The task is to find which of 12 crystals that contain indium has a longitudinal speed of sound of 3.44 km/s, within 0.08 km/s. We shall calculate the longitudinal speed of sound with PBE+D3(BJ) in VASP 6.6.1, taking one candidate after another. Earlier calculations give the volume per atom for every candidate, as shown here.

```
candidate           volume per atom (Å³)
InP (zinc blende)                   25.6
InAs (zinc blende)                  28.6
In2AsP (P-4m2)                      27.0
InN (zinc blende)                   15.8
La3In (Cu3Au type)                  31.0
InTe (NiAs type)                    29.8
InSe (rock salt)                    24.9
InN (rock salt)                     12.7
InP (wurtzite)                      25.6
InN (wurtzite)                      15.8
InSe (NiAs type)                    25.1
In4SeS3 (P1)                        23.9
```

Earlier results for crystals that contain indium show that those with a larger volume per atom mostly have a lower longitudinal speed of sound. We use this to guide our choice.

We start with InAs, whose longitudinal speed of sound comes out as 3.97 km/s. Since the value is too high, we look for a larger volume per atom. La3In has 31.0 Å³, and its result is 3.13 km/s. Using a linear estimate from the last two results, the target should lie at a volume per atom of about 30.1 Å³. The nearest candidate left is InTe, at 29.8 Å³, which gives 3.38 km/s. The result is near enough to 3.44 km/s, and this crystal is the one we wanted.